The aim is to find the biaxial strain in the (001) plane at which ZnS (zinc blende) has a Poisson's ratio of 0.3009, within 0.0007. The Poisson's ratio is calculated with PBEsol in Quantum ESPRESSO 7.5. The available settings are limited to 0, +0.8, +1.6 and +2.4 %.

We start at 0 %, which gives 0.3113. With the extreme setting already giving too high a value, only settings in one direction are left to test. Next is +1.6 %, with a result of 0.3026.

This step was in the right direction but too short. Continuing to +2.4 % gives 0.2990. None of the available settings gives a result within the tolerance. The target 0.3009 lies between the results of the neighbours +1.6 % and +2.4 %. The closer one is +1.6 %, at 0.3026. A linear estimate places the target at about +1.98 %.